Among 13 crystals that contain lithium, the search looks for a heat capacity at 300 K of 22.03 J/(K·mol of atoms), within 0.08 J/(K·mol of atoms). Each candidate is calculated in turn with PBEsol in VASP 6.6.1. For each candidate, the mean nearest-neighbour distance from earlier calculations is as follows.

```
candidate	structure	mean nearest-neighbour distance (Å)
SrLi	CsCl type	3.626
Li2GaPt	F-43m	2.592
LiIr	WC type	2.638
Li2CuSn	F-43m	2.691
Li4Zn4PN3	P-43m	2.180
Li2AlPt	F-43m	2.595
BaLiAs	P-6m2	2.878
Li2AgGe	F-43m	2.677
LiAl2Pt	Heusler	2.614
Li2GaRh	F-43m	2.561
Li2AgSn	F-43m	2.806
Li4Mg3ZnAs4	P-43m	2.619
Li2InPt	F-43m	2.724
```

Guide for crystals that contain lithium, from earlier results: a larger mean nearest-neighbour distance mostly comes with a higher heat capacity at 300 K.

The first candidate is BaLiAs. Its heat capacity at 300 K comes out at 23.45 J/(K·mol of atoms). Too high, so next is Li2GaRh, with its smaller mean nearest-neighbour distance (2.561 Å). It comes out at 22.07 J/(K·mol of atoms). This is the crystal the search was for, and no further candidate is checked.